## How to screen crystals that contain copper for a target density

This search goes through 14 crystals that contain copper to find one with a density of 3.726 g/cm³, within 0.100 g/cm³. The density is calculated with optB88-vdW in CP2K, one candidate at a time.

We already know the mean atomic mass of all candidates. It is listed below.

```
candidate,structure,mean atomic mass (u)
Ti2AlCu,Cmmm,46.57
Cu2ZnSnS4,I-42m,54.93
CuBiSCl2,Cmcm,75.10
Al2CuIr,P6_3mc,77.43
LiCuCl2,P4/mmm,35.35
CuBiTeCl2,Cmcm,94.21
ZnCu2SiSe4,I-4,67.06
InCuO2,R-3m,52.59
KCuF2,P4/mmm,35.16
YNbCu2Si4,P4mm,52.66
GaCuTe2,I-42d,97.12
Li2CuSb,P6_3/mmc,49.80
Ga5CuSe8,F-43m,74.57
YHfCu2Si4,P4mm,63.35
```

Since earlier results for crystals that contain copper show that a higher mean atomic mass mostly comes with a higher density, the mean atomic mass gives us a hint about where to look.

As a first try, ZnCu2SiSe4 gives 5.030 g/cm³. That is too high, so next is a crystal with a lower mean atomic mass: Ti2AlCu, at 46.57 u. It gives 5.061 g/cm³. Here Ti2AlCu breaks the rule of thumb, since its result lies further from the target. This shows that mean atomic mass is not everything, so we keep searching. Because the result is too high, we choose KCuF2, whose mean atomic mass of 35.16 u is lower. Its result is 3.792 g/cm³. Here we have found the crystal we wanted, after three runs.